**Screening crystals of space group P3m1 for a given volume per atom**

I went looking among 13 crystals of space group P3m1 for one with a volume per atom of 23.3 Å³ (tolerance 0.5 Å³), running Quantum ESPRESSO 7.5 with rev-vdW-DF2 on one candidate after another. The mean atomic mass is already known for every candidate, and I list it below.

| candidate | mean atomic mass (u) |
|---|---|
| GePb3C2 | 120 |
| Ge3Sn2C3 | 61 |
| TiSn2Se3S3 | 69 |
| Sn3Se5S | 87 |
| Mo2SeS3 | 61 |
| HgPbS2 | 118 |
| W2Sn2Se7S | 99 |
| ScAlSe3 | 62 |
| Al3B3As2N4 | 27 |
| SiGe2C | 46 |
| SiGe2PbTe5 | 113 |
| Si3Ge2Sn2C3 | 50 |
| SiSnSbN | 71 |

Earlier results for crystals of space group P3m1 show that those with a higher mean atomic mass mostly have a larger volume per atom, so I used that to guide my choice.

1. I started with Al3B3As2N4, whose volume per atom came out at 11.4 Å³.
2. Too low. Next I took Sn3Se5S, whose mean atomic mass is higher (87 u), and got 25.8 Å³.
3. The last two points, on a straight line, suggest a mean atomic mass of about 77 u. Among those left, SiSnSbN is nearest with 71 u. It came out at 25.3 Å³.
4. That was too high. I tried Ge3Sn2C3 next, with a mean atomic mass of 61 u, which is lower, and found 16.3 Å³.
5. Joining the last two results with a straight line, I expected the target at a mean atomic mass of roughly 69 u. So I took TiSn2Se3S3 (69 u) and got 23.3 Å³.

So this is the crystal I was looking for, and I stopped after five runs.